For CsRbLi4Cl6 (C2/m), the biaxial strain in the (001) plane giving a minimum direct gap of 6.444 eV, with a tolerance of 0.005 eV, was searched for. The calculations were carried out at the HSE06@PBE level using GPAW. The crystal structures had been relaxed beforehand with PBE. No runs can be carried out except at -1, -0.5, 0, +0.5 and +1 %.

The search was started at 0 %. The result was 6.420 eV. The first value lies below the target. To establish which way to proceed, a second run was carried out at +1 %. The result was 6.364 eV. Drawing a straight line through the last two points yields about -0.43 % for the target. The next run was therefore performed at -0.5 %, giving 6.447 eV. The target of 6.444 eV is thus met within the tolerance, and the search is ended after three runs.